## Biaxial strain in the (001) plane needed to reach a target strain normal to the plane for MgGa2GeN4 (Pmm2)

Sought here is the biaxial strain in the (001) plane that gives MgGa2GeN4 (Pmm2) a strain normal to the plane of 1.114 % within 0.200 %. The values come from PBEsol in VASP 6.6.1. At settings other than -2, -1, +1 and +2 %, no runs can be done.

A first calculation at +2 % returns −2.417 %. Next is −1 %, chosen because a crystal that is stretched in a plane usually gets thinner across it and the value so far is too low. It gives 1.147 %. The target of 1.114 % is met within the tolerance, and the search is complete after two runs.